Matching a target ionisation energy within films that contain hydrogen

Goal: among 8 films that contain hydrogen, find one whose ionisation energy is 2.841 eV, allowing 0.100 eV either way. We run PBE in SIESTA for one candidate at a time.

The table below lists the band gap for each candidate, as found in earlier calculations.

```
candidate         crystal structure                              film  band gap (eV)
BaHCl(100)                   P4/nmm                             6.6 Å           3.84
LaH2F(11-20)                 P6/mmm                             4.1 Å           3.26
Ge3H(111)                         –  10 Å, H-capped, H at the surface           0.69
Li3Al3H2F10(110)                  –             9 Å, H at the surface           5.57
RbKH2(11-20)                   R-3m                             6.2 Å           2.14
LiH(110)                  rock salt                             5.6 Å           3.39
CaH2(010)                      Pnma                             3.5 Å           3.69
Sr2PH(11-20)                   P3m1                             4.4 Å           1.70
```

Among films that contain hydrogen, a larger band gap has mostly gone together with a higher ionisation energy in earlier results, which helps guide the choice here. The first candidate, BaHCl(100), gives 4.311 eV. That is too high. The next candidate, RbKH2(11-20), has a smaller band gap (2.14 eV) and gives 2.868 eV. This crystal meets the target of 2.841 eV within the tolerance, and the search ends.